# Finding the pressure at which In2AsP (P-4m2) attains a chosen maximum zone-centre phonon frequency without LO shift

At what pressure does In2AsP (P-4m2) reach a maximum zone-centre phonon frequency without LO shift of 336 cm⁻¹, within 1 cm⁻¹? I addressed this with a series of GFN1-xTB calculations in tblite 0.8.0. Calculations can be carried out only at the following settings: 0, 0.5, 1 and 2 GPa.

The initial calculation at 0 GPa resulted in 326 cm⁻¹.
My first run, at an end of the range of settings, fell short of the target. With every remaining setting on one side of it, I continued with 0.5 GPa and obtained 331 cm⁻¹.
The last two runs, joined by a straight line, point to about 1.00 GPa. At 1 GPa, the closest available setting, I obtained 336 cm⁻¹.
The result agrees with the target within the tolerance, and the search was complete after three runs.